Among 13 crystals that contain barium, one with a formation energy of -2.248 eV/atom, within 0.080 eV/atom, was searched for by calculating candidates one by one with SevenNet-0 in SevenNet. Values of the mean nearest-neighbour distance from earlier calculations are available for all candidates and are collected in the table below.

| candidate | mean nearest-neighbour distance (Å) |
|---|---|
| Ba2Na4SrCaBi4 (C2/m) | 3.26 |
| BaSnO2F2 (R3m) | 2.23 |
| Ba2NbSnO6 (Fm-3m) | 2.26 |
| Ba3PbO4 (Amm2) | 2.55 |
| BaZrO2 (R3m) | 2.20 |
| BaNaHfBiO6 (P4/nmm) | 2.25 |
| KBaI2Br (P4/mmm) | 3.49 |
| Ba3HfAl2O8 (Cm) | 2.07 |
| Ba2HfTiO6 (P4mm) | 2.16 |
| BaSrHfTiO6 (P4/nmm) | 2.18 |
| BaZrHfPbO6 (P4mm) | 2.22 |
| Ba2TiRuO6 (Pmm2) | 2.15 |
| BaAg2O2 (I4_1/amd) | 2.21 |

In earlier results for crystals that contain barium, those with a larger mean nearest-neighbour distance were mostly found to have a higher formation energy, and the candidates were selected accordingly.

The first candidate, BaZrO2, gives a formation energy of -2.379 eV/atom. Next, Ba2NbSnO6 was chosen for its larger mean nearest-neighbour distance of 2.26 Å, since the previous value was too low. It yields -2.503 eV/atom. This step, to Ba2NbSnO6, went against the rule of thumb, indicating that the mean nearest-neighbour distance alone does not decide. The search was continued. Next, Ba2Na4SrCaBi4 was chosen for its larger mean nearest-neighbour distance of 3.26 Å, since the previous value was too low. It yields -0.716 eV/atom. Being too high, the value calls for a smaller mean nearest-neighbour distance. For Ba3PbO4, with 2.55 Å, the result is -2.236 eV/atom. Since its value matches the target of -2.248 eV/atom within the tolerance, this crystal is the one that was looked for.